At which thickness of a film with (110) faces does the mean nearest-neighbour distance of SrB6 (Pm-3m) reach 1.8805 Å, within 0.0006 Å? Runs with PET-OMat-S in UPET answer this. Only the settings 5.9, 8.8, 11.8 and 14.7 Å are available for calculation, and no values in between can be run.

The search begins at 14.7 Å, with a result of 1.8873 Å. The search began at the limit of the available settings, and the result there was too high. With only one direction left open, the next run took 11.8 Å and returned 1.8847 Å. The last step went the right way but not far enough, so 5.9 Å comes next. It gives 1.8757 Å. The target lies between the results at 5.9 Å and 11.8 Å, so 8.8 Å comes next. It gives 1.8805 Å. Since the result is within the tolerance, the search ends.